# Choosing the biaxial strain in the (001) plane for a set minimum direct gap in CdMoTeO6 (P-42_1m)

Wanted is the biaxial strain in the (001) plane at which the minimum direct gap of CdMoTeO6 (P-42_1m) comes to 4.680 eV, give or take 0.003 eV. The answer comes from calculations with HSE06@PBE in GPAW 26.7.0. The geometries come from an earlier relaxation with PBE+D3(BJ). Results can be obtained at -1.2, 0, +1.2 and +2.4 % only.

At 0 %, the first calculation gives 4.646 eV.

The result is too low, and one run cannot show the direction. So the next run is at +2.4 %, which gives 4.678 eV. This lies within the tolerance. The search ends after two runs.